We want to know at which biaxial strain in the (0001) plane the density of BiSb3Te4Se2 (R3m) comes to 7.033 g/cm³, allowing a deviation of 0.020 g/cm³. Calculations with PBE+D3(BJ) in VASP give the answer. The runs can only be made at the following settings: -4.5, -3, -1.5 and 0 %.

The search begins with a run at 0 %, which gives 6.837 g/cm³. We know that stretching a crystal usually lowers its density. With the current value too low, this points to -3 % as the next setting, which gives 7.037 g/cm³. This meets the tolerance, and the search finishes.